**Finding a target mean nearest-neighbour distance among crystals of space group Cm that contain nitrogen**

Question: which of 11 crystals of space group Cm that contain nitrogen has a mean nearest-neighbour distance of 2.1825 Å, within 0.0200 Å? The mean nearest-neighbour distance is calculated with r2SCAN+D3(BJ)-ATM in the unnamed code, one candidate at a time.

The mean atomic mass of each candidate is already known:

```
candidate  mean atomic mass (u)
AlB5AsN5                   18.8
GaIn2N3                    56.9
NbW2CN2                    83.4
AlGa4InN6                  42.1
TaW2CN2                    98.1
YSc2AlN4                   32.7
B6PN5                      13.8
AlIn2N3                    49.8
Sc2AlInN4                  36.0
AlGaIn4N6                  53.3
Sc2AlGaN4                  30.3
```

Earlier data on crystals of space group Cm that contain nitrogen help here. Those with a higher mean atomic mass tend to have a larger mean nearest-neighbour distance. So the mean atomic mass points to the next candidate. The search begins with YSc2AlN4, whose mean nearest-neighbour distance is 2.1368 Å. The value falls short. The choice moves to a higher mean atomic mass: AlGa4InN6, at 42.1 u. It gives 1.9308 Å. For AlGa4InN6 the value went the wrong way. The rule of thumb failed here. The mean atomic mass is not the only factor. The search continues. Since the result is too low, the next candidate has a higher mean atomic mass. This is NbW2CN2, with 83.4 u. Its result: 2.1709 Å. This is the crystal that was sought.